Calculations with MACE-MPA-0+D3(BJ) in MACE determine the share of Sc replaced by Al that brings the mean nearest-neighbour distance of ScN (rock salt) to 2.10 Å within 0.01 Å. The available settings are limited to 0, 25, 50, 75 and 100 %.

The first run, at 50 %, gives 2.15 Å. Too high. One run does not show which way to go, so a second run at 0 %: 2.24 Å. A straight line through the last two runs reaches the target at about 78 %. The nearest available setting, 75 %, gives 2.10 Å. That matches 2.10 Å within tolerance, and the search stops here, after three runs.

Runs in chronological order:

| share replaced (%) | mean nearest-neighbour distance (Å) |
|---|---|
| 50 | 2.15 |
| 0 | 2.24 |
| 75 | 2.10 |